Target: a band gap of 3.071 eV for LiYO2 (P2_1/c), with a tolerance of 0.004 eV. The setting to vary is the thickness of a film with (010) faces, and the calculations use PBE in CP2K. The geometries were taken from an earlier relaxation with PBEsol. We can only run the calculations at 6.1, 9.1, 12.2 and 15.2 Å.

The search opens with a run at 9.1 Å, which gives 3.039 eV. Since the value is too low and one run cannot tell the direction, we also run at 6.1 Å. The result is 2.901 eV. Wrong direction. Going to the other side, at 15.2 Å, gives 3.084 eV. With 9.1 Å and 15.2 Å on either side of the target, we try 12.2 Å in between and get 3.073 eV. The result matches the target within the tolerance, so we stop here.